The effective hole mass of crystals of three elements and the search for a target value

Among 13 crystals of three elements, a crystal with an effective hole mass of 2.100 mₑ is sought, with a tolerance of 0.080 mₑ. Each candidate is calculated in turn, using PBEsol in Quantum ESPRESSO 7.5. The candidates are listed below together with their minimum direct gap. Each value is taken from earlier calculations.

```
candidate         minimum direct gap (eV)
Mg3CdTe4 (Cm)                       1.749
Ga4InP5 (Cm)                        1.404
Ca2MgO3 (P-3m1)                     4.392
La2Ti2O7 (Fd-3m)                    2.895
Mg2SiO4 (Pnma)                      4.735
ZrGeO4 (Pmma)                       2.642
Ge2N2O (Imm2)                       3.054
AlGa5P6 (P3m1)                      1.373
MgZnSe2 (P-4m2)                     1.750
Zn3CdS4 (P-43m)                     1.715
SrTiO3 (I4/m)                       2.953
Ca5Te4O (I4/mmm)                    1.063
Al5Ga2As7 (C2)                      1.393
```

The choice of candidates rests on earlier results for crystals of three elements. In these, the effective hole mass is mostly larger where the minimum direct gap is larger.

Ga4InP5 is calculated first. The result is 0.212 mₑ. Since the result is too low, Ca2MgO3 is chosen next for its larger minimum direct gap of 4.392 eV. It yields 0.892 mₑ. Being below the target, this calls for a candidate with a larger minimum direct gap. Mg2SiO4, at 4.735 eV, gives 2.119 mₑ. The target was 2.100 mₑ, and this result lies within the tolerance. This crystal is therefore the one that was sought.